The goal here is to find, among 8 films that contain indium, a crystal with an ionisation energy of 5.1 eV, within 0.1 eV. Each candidate is calculated separately with PBEsol in PySCF. The crystal structures were relaxed beforehand with r2SCAN, a different method from the one used for these calculations.

The table below collects the band gap of the candidates, taken from earlier calculations.

| candidate | crystal structure | film | band gap (eV) |
|---|---|---|---|
| Sc3InN4(100) | I4/mmm | 4.5 Å | 1.3 |
| KInS2(11-20) | R-3m | 7.9 Å | 2.3 |
| InAgSe2(11-20) | R-3m | 3.9 Å | 2.4 |
| In2AgAsSe2(100) | I-4m2 | 4.3 Å | 0.3 |
| InBSb2(11-20) | P3m1 | 4.0 Å | 0.7 |
| AlIn2Sb2As(010) | Imm2 | 19.8 Å | 0.2 |
| In3SbAsP(010) | Imm2 | 8.9 Å | 0.6 |
| In5Sb3As2(11-20) | R3m | 9.0 Å | 0.7 |

In earlier results for films that contain indium, the band gap and the ionisation energy mostly rise together, so a larger band gap points to a higher ionisation energy. This guides the choice. For InBSb2(11-20), the first candidate, the calculated ionisation energy is 4.9 eV. The value falls short of the target, so we go to a larger band gap. For Sc3InN4(100) (band gap 1.3 eV), the result is 4.1 eV. The result for Sc3InN4(100) went the wrong way, despite the rule of thumb. The band gap alone does not settle the question, so we keep searching. Since the result is below the target, we look for a larger band gap. InAgSe2(11-20), at 2.4 eV, gives 5.9 eV. Too high. The next choice is KInS2(11-20), with a smaller band gap of 2.3 eV, and it yields 5.1 eV. This crystal is the one we were looking for, so the search ends after four runs.